Selecting from crystals that contain ruthenium by formation energy

Task: among 10 crystals that contain ruthenium, identify one whose formation energy is -0.3422 eV/atom to within 0.0400 eV/atom. The formation energy is obtained with PBE calculations in CP2K 2026.2, one crystal at a time.

Known values of mean atomic mass for the candidates:

```
candidate        structure  mean atomic mass (u)
NiRu5               Pmn2_1                    94
AlCo2Ru            Heusler                    61
SrRuO3                Pnma                    47
Al8Ni2Cu4IrRu         Immm                    55
CuAg3Ru4              R-3m                    99
NiRuSi4               C2/m                    45
Ru2W           cubic Laves                   129
NiPtRu6Si4              Pm                    81
LaRu4P12              Im-3                    54
RuAs2                 Pnnm                    84
```

Earlier results suggest that, for crystals that contain ruthenium, a higher mean atomic mass usually comes with a higher formation energy, so we choose accordingly.

Candidate 1 is SrRuO3, with a formation energy of -1.7682 eV/atom. Below target, so the next candidate has a higher mean atomic mass. This is CuAg3Ru4, at 99 u, giving 0.5142 eV/atom. A straight line through the last two results puts the target at a mean atomic mass of about 79 u. Of those left, NiPtRu6Si4 is nearest (81 u) and gives -0.4034 eV/atom. From the last two results, a straight line places the target at about 82 u in mean atomic mass. We take RuAs2 (84 u) and obtain -0.3529 eV/atom. That is close enough to the target, so this crystal is the answer.